Calculations in the unnamed code with HSE06 give the electron affinity of one candidate at a time. The search covers 13 single layers. The target is 5.01 eV, within 0.10 eV. Before these calculations, the crystal structures had been relaxed with another method, PBE.

From earlier calculations, we already have the band gap for each candidate:

\begin{tabular}{lr}
\hline
candidate & band gap (eV) \\
\hline
Hf4PtTeSeS8 & 0.725 \\
GaN & 3.406 \\
Hf4PtSe2S8 & 1.720 \\
Sc2SnTe4 & 1.110 \\
MnBr2 & 4.178 \\
Ga3AlN4 & 3.615 \\
GaAl3N4 & 3.907 \\
SnSeS & 1.550 \\
MgZnCl4 & 6.043 \\
GeSeS & 0.639 \\
ZrSe2 & 1.183 \\
Zr2TiSe6 & 0.859 \\
AlN & 4.003 \\
\hline
\end{tabular}

For single layers, earlier results help. When the band gap is larger, the electron affinity is mostly smaller. The choice follows this trend. Candidate one is Sc2SnTe4. Its calculated electron affinity is 4.43 eV. That is too low. So a crystal with a smaller band gap comes next: GeSeS, whose band gap is 0.639 eV. It gives 5.67 eV. Linear estimate: band gap near 0.890 eV. Of the remaining crystals, Zr2TiSe6 is closest (0.859 eV). The calculation gives 5.06 eV. This is within the tolerance. It is the crystal we were looking for.